**Finding the biaxial strain in the (10-10) plane at which ZnCuSeS (P3m1) attains a chosen density**

At what biaxial strain in the (10-10) plane does ZnCuSeS (P3m1) reach a density of 4.882 g/cm³, within 0.009 g/cm³? I addressed this with a series of PBE calculations in GPAW 26.7.0. Calculations can be carried out only at the following settings: -2, -1, 0, +1 and +2 %.

The first run, at 0 %, gave 4.843 g/cm³. It is known that stretching a crystal usually lowers its density. As my value so far was too low, I moved to -2 %, where the calculation gave 4.933 g/cm³. The last two runs, joined by a straight line, point to about -0.9 %. At -1 %, the closest available setting, I obtained 4.888 g/cm³. This lies within the tolerance around the target of 4.882 g/cm³, so I ended the search after three runs.

The runs discussed so far are summarised below, in the order in which I made them.

```
strain (%)	density (g/cm³)
0	4.843
-2	4.933
-1	4.888
```